We look for the biaxial strain in the (001) plane at which the minimum direct gap of Cd2TeSe (Cm) reaches 0.350 eV within 0.004 eV, and answer this with PBEsol calculations in GPAW. Calculations are possible at -2, -1, 0, +1 and +2 % and at no intermediate or further settings.

The search begins at +2 %, where the result is 0.368 eV. A first result above the target at the outermost setting leaves only one direction open. The search therefore turns to 0 % and finds 0.347 eV. With this value inside the tolerance, no further run is needed.